Finding the share of Ni replaced by Pd at which NiSi2 (fluorite) reaches a target mean nearest-neighbour distance

To find the share of Ni replaced by Pd that brings the mean nearest-neighbour distance of NiSi2 (fluorite) to 2.3969 Å (tolerance 0.0060 Å), we ran a series of PET-OMat-S calculations in UPET 0.3.1. Within this study, runs can be made at 0, 25, 50, 75 and 100 % and at no other setting.

At 100 %, the initial calculation yields 2.5122 Å. 75 % was tried next, because the first run, made at the end of the range of settings, gave a value that was too high and left candidates on one side only. It gave 2.4085 Å.

The last step went in the right direction but not far enough, so we continued to 50 %, which gives 2.3943 Å. No further settings were tried, as this value falls within the tolerance. The search thus required three runs. Between the runs, interpolation places 2.3969 Å at about 54.6 %.